A screen of films that contain arsenic by ionisation energy

Which of 16 films that contain arsenic had an ionisation energy of 5.321 eV, within 0.040 eV? The ionisation energy was calculated for one candidate at a time with r2SCAN in VASP. The band gap of the candidates had been calculated before, and the values appear in the table below.

| candidate | crystal structure | film | band gap (eV) |
|---|---|---|---|
| Al3Sb2As(010) | Imm2 | 6.4 Å | 0.4 |
| B5SbAs4(11-20) | R3m | 6.9 Å | 0.6 |
| Al2InAs3(11-20) | P3m1 | 8.2 Å | 1.5 |
| In3AsP2(100) | Imm2 | 6.3 Å | 0.9 |
| AlGa2SbAs2(11-20) | P3m1 | 8.2 Å | 1.2 |
| Al2GaSbAs2(100) | I-4m2 | 6.3 Å | 0.3 |
| GaInBiAs(11-20) | R3m | 6.6 Å | 0.4 |
| ZnAsS(010) | Pnma | 7.4 Å | 0.5 |
| Ga3In2As5(010) | Cm | 6.2 Å | 0.6 |
| PbSbAsO6(11-20) | P312 | 7.8 Å | 3.1 |
| ZnSiAsP(010) | Cc | 11.6 Å | 1.0 |
| Al4GaSb4As(010) | Cm | 4.3 Å | 1.8 |
| Ga4BSb2As3(11-20) | R3m | 8.0 Å | 0.8 |
| Si3As3N(0001) | P6_3/m | 5.7 Å | 1.2 |
| BeSiAs2(110) | I-42d | 3.8 Å | 1.5 |
| In3As2P(100) | Imm2 | 6.4 Å | 0.8 |

For films that contain arsenic, earlier results suggested that a larger band gap usually meant a higher ionisation energy, so the search followed that lead.

The calculation for PbSbAsO6(11-20), the first candidate, gave 7.489 eV.

Too high, and the search moved to a smaller band gap, choosing B5SbAs4(11-20) (0.6 eV), which gave 5.312 eV.

This crystal met the target, and the search ended there.